The aim here is to find the share of Si replaced by Ge at which Si3N4 (Fd-3m) has a density of 4.88 g/cm³, to within 0.10 g/cm³. The runs were done with PBEsol in GPAW. Bear in mind that we can only look at 0, 33.3, 66.7, 83.3 and 100 %, since those are the settings for which runs can be done here.

At 0 %, the starting point, the result is 3.98 g/cm³.

The first run sat at one end of the available settings and its value came out too low. That leaves only the settings on one side, so the next run uses 66.7 %, which gives 5.76 g/cm³.

A straight-line estimate through the last two runs lands at about 34 %. Since 33.3 % is the nearest available setting, that was run next, giving 4.94 g/cm³.

The search is finished: the result lies within the tolerance, reached in three runs.

The runs described in this entry are summarised below, in the order in which they were run.

```
share replaced (%)  density (g/cm³)
0                              3.98
66.7                           5.76
33.3                           4.94
```